**Candidates among crystals of space group C2/m that contain nitrogen for a required Young's modulus**

Among 9 crystals of space group C2/m that contain nitrogen, the one with a Young's modulus of 310.90 GPa, within 7.00 GPa, was sought. The Young's modulus was calculated for one candidate at a time with MACE-MPA-0 in MACE 0.3.16. Earlier calculations have provided the formation energy for each candidate. These values are given below.

```json
[
  {"candidate": "MnSnN2", "formation energy (eV/atom)": 0.24},
  {"candidate": "Ta4VCr2N7", "formation energy (eV/atom)": -0.85},
  {"candidate": "Sc7AlN8", "formation energy (eV/atom)": -1.83},
  {"candidate": "Zr4Nb2N3", "formation energy (eV/atom)": -1.14},
  {"candidate": "Zr2HfN3", "formation energy (eV/atom)": -1.78},
  {"candidate": "Zr4Cr3N7", "formation energy (eV/atom)": -1.13},
  {"candidate": "Zr7HfN8", "formation energy (eV/atom)": -1.76},
  {"candidate": "Zr2Hf4NbN7", "formation energy (eV/atom)": -1.70},
  {"candidate": "ZrHfN2", "formation energy (eV/atom)": -1.79}
]
```

For crystals of space group C2/m that contain nitrogen, earlier results indicate that the Young's modulus is mostly lower where the formation energy is higher. This was taken into account when the candidates were chosen.

1. The calculation for Ta4VCr2N7, taken first, gave 166.56 GPa.
2. This result is too low, so a candidate with a lower formation energy was taken next: Sc7AlN8, with a formation energy of -1.83 eV/atom. It gave 369.67 GPa.
3. According to a linear estimate, a formation energy of about -1.55 eV/atom is required. The nearest candidate left is Zr2Hf4NbN7, at -1.70 eV/atom, which gave 324.86 GPa.
4. As the value exceeded the target, Zr4Nb2N3, whose formation energy is higher at -1.14 eV/atom, was calculated next and gave 225.29 GPa.

A formation energy between -1.70 eV/atom and -1.14 eV/atom was indicated for the wanted crystal by the results obtained so far and by the rule that guided the search. No remaining candidate has a formation energy within that range, and the search was concluded with no crystal found after four runs. The closest value among the crystals examined was 324.86 GPa, for Zr2Hf4NbN7.